The question here is which pressure gives MgGeSn2O4 (Cm) a minimum direct gap of 1.25 eV, within 0.01 eV. It is answered by a series of MS2 calculations in GPAW. All structures had first been relaxed using rev-vdW-DF2, and these calculations start from the relaxed geometries. Calculations are available only at the settings 0, 0.5, 1 and 2 GPa.

The initial run is made at 0 GPa and gives 1.14 eV.

The result of the first run, made at an end of the range, is too low. Only settings on one side are left, and 0.5 GPa comes next, giving 1.18 eV.

A linear estimate from the last two results places the target near 1.38 GPa. The closest setting that can be used is 1 GPa, and it yields 1.21 eV.

From the last two runs, a linear estimate puts the target at roughly 1.67 GPa. At 2 GPa, the nearest setting available, the result is 1.25 eV.

This is close enough to the target of 1.25 eV, and the search stops.